The question here is which of 13 crystals that contain oxygen has a band gap of 4.343 eV, within 0.200 eV. The band gap is calculated with PBE in CP2K 2026.2, one candidate at a time.

From earlier calculations, the formation energy of each candidate is already known. Here they are:

| candidate | structure | formation energy (eV/atom) |
|---|---|---|
| LaHO2 | P2_1/m | -2.554 |
| BaTaSbO6 | F-43m | -2.271 |
| YAuO2 | P3m1 | -1.643 |
| CaZn3O4 | R3m | -1.683 |
| CdSeO4 | Cmcm | -0.714 |
| HfSiGeSnO8 | P-1 | -2.158 |
| LuY3O6 | R3 | -3.525 |
| BaCaO2 | P-6m2 | -2.539 |
| Ba3ZrTi2O9 | Cmmm | -3.138 |
| LaAl2BiO6 | R32 | -2.581 |
| Si3SnO8 | Pmmm | -2.073 |
| TiCuPbO4 | I4mm | -1.470 |
| RbIO4 | I4_1/a | -0.516 |

In earlier results for crystals that contain oxygen, the ones with a higher formation energy were mostly the ones whose band gap was smaller, and that guided the order of the search. Starting with CdSeO4, the result was 1.484 eV. The result lies below the target. The next candidate was LaAl2BiO6, with a lower formation energy of -2.581 eV/atom, and it gave 2.421 eV. The value is too low, so the next choice was LuY3O6, whose formation energy is lower at -3.525 eV/atom. It came out at 4.448 eV. Since that is close enough to 4.343 eV, this crystal is the one the search was meant to find, and the search ends after three runs.